Selecting from crystals of two elements by minimum direct gap

We have 10 crystals of two elements and want one with a minimum direct gap of 2.399 eV, within 0.200 eV. The minimum direct gap is calculated for one candidate at a time, with LDA using Elk. The crystal structures were relaxed beforehand with PBEsol, a different method from the one used for these values. The mean atomic mass is already known for every candidate and is listed in the table below.

| candidate | structure | mean atomic mass (u) |
|---|---|---|
| ZrO2 | P4_2/nmc | 41.07 |
| GaN | wurtzite | 41.87 |
| ZnTe | zinc blende | 96.49 |
| BAs | zinc blende | 42.87 |
| AlN | rock salt | 20.49 |
| MgF2 | fluorite | 20.77 |
| SrCl2 | fluorite | 52.84 |
| Na2S | antifluorite | 26.01 |
| BaO | NiAs type | 76.66 |
| GeSe | wurtzite | 75.80 |

Since earlier results for crystals of two elements show that a higher mean atomic mass mostly goes with a smaller minimum direct gap, we can use the mean atomic mass to guide the choice.

1. Our first choice is BAs, and its minimum direct gap turns out to be 3.254 eV.
2. This is too high, so a crystal with a higher mean atomic mass comes next: SrCl2, with 52.84 u. It gives 5.140 eV.
3. The result for SrCl2 moved away from the target, against the rule of thumb. So the mean atomic mass is not all that counts. The search continues. With the result too high, we turn to BaO, which has a higher mean atomic mass (76.66 u). Result: 2.410 eV.

Since the result lies within the tolerance of the target, this is the crystal we were searching for.